One candidate at a time, r2SCAN calculations in VASP 6.6.1 give the degree of spin polarisation near the Fermi level of 12 crystals that contain iridium, until one reaches 90.8 % within 3.0 %. All structures had been relaxed with PBEsol before these calculations. The table lists the known mean atomic mass of every candidate.

\begin{tabular}{lr}
\hline
candidate & mean atomic mass (u) \\
\hline
Al4Co2NiIr (P4/mmm) & 59.59 \\
Co2NiIr (P-6m2) & 92.19 \\
CoIr2 (CdI2 type) & 147.79 \\
GdScIr4 (F-43m) & 161.85 \\
SrCaHfIrO6 (I-4) & 59.44 \\
Al5Cu2IrRu (Pmm2) & 61.70 \\
Co2NiIr (P4/mmm) & 92.19 \\
Co2NiPt4Ir (P4/mmm) & 143.64 \\
MnIr3 (P6\_3/mmc) & 157.90 \\
Dy2NiIr (Heusler) & 143.98 \\
CoIr2 (C2/c) & 147.79 \\
CoNi2Ir3Si3 (I-4m2) & 93.03 \\
\hline
\end{tabular}

Among crystals that contain iridium, a higher mean atomic mass has mostly gone with a lower degree of spin polarisation near the Fermi level in earlier results. The search uses this as a guide. First, Al5Cu2IrRu is calculated: 25.1 %. This is too low, so a crystal with a lower mean atomic mass is next: SrCaHfIrO6, at 59.44 u. It gives 90.6 %. With the target of 90.8 % met within tolerance, this crystal ends the search. In total, two runs were made.